The aim is to find which of 11 crystals of space group P-3m1 that contain oxygen has an elastic constant C33 of 301.92 GPa, within 6.00 GPa. The elastic constant C33 is calculated for one candidate at a time with SevenNet-l3i5 in SevenNet. For each candidate, the mean nearest-neighbour distance from earlier calculations is given below.

| candidate | mean nearest-neighbour distance (Å) |
|---|---|
| BaSr2O3 | 2.650 |
| HfAl2PbO6 | 1.942 |
| AlGaIn2O4 | 2.070 |
| ScGaCu2O4 | 1.906 |
| TiAl2PbO6 | 1.922 |
| AlIn2Cu3O6 | 1.922 |
| Ba3HfSn2O9 | 2.265 |
| Rb3Ta2NbO9 | 2.205 |
| AlGaHg2O4 | 2.086 |
| Sr2TiGeO6 | 2.088 |
| ZrAl2PbO6 | 1.946 |

The candidates are crystals of space group P-3m1 that contain oxygen. For such crystals of space group P-3m1 that contain oxygen, earlier results link a larger mean nearest-neighbour distance with a lower elastic constant C33 in most cases. The choice relies on this link.

Starting with Ba3HfSn2O9, the result is 268.88 GPa. To bring the value up, Rb3Ta2NbO9 is calculated next, with a smaller mean nearest-neighbour distance of 2.205 Å. It yields 302.49 GPa. This crystal meets the target, which ends the search.